Film height of TiSnSe4 (single layer) tuned by biaxial strain in its plane

The question was at which biaxial strain in its plane the film height of TiSnSe4 (single layer) came to 3.15 Å, within 0.01 Å. This was answered by PET-OMat-S calculations in UPET 0.3.1. Runs were possible only at -1.5, -0.75, 0, +0.75 and +1.5 %.

First run at -0.75 %: 3.17 Å.

Too high. With only one point the direction was not known, so a second run followed at 0 %, giving 3.15 Å. This result was close enough to the target of 3.15 Å, within the tolerance, and the search was finished.